Which strain along [11-20] under uniaxial stress gives MgSnO3 (R32) a band gap of 4.76 eV, within 0.01 eV? Calculations with GLLB-SC in GPAW 26.7.0 settle this. The crystal structures used here are relaxed beforehand with PBEsol. We can run the calculations only at -2.4, -1.2, 0, +1.2 and +2.4 %.

We begin with 0 %, which gives 4.73 eV.

The value is too low. With only one run we cannot tell the direction, so a second run at +1.2 % follows and gives 4.66 eV.

Since that step goes the wrong way, we try −1.2 %, on the other side, which gives 4.76 eV.

This lies within the tolerance, so the search stops here after three runs.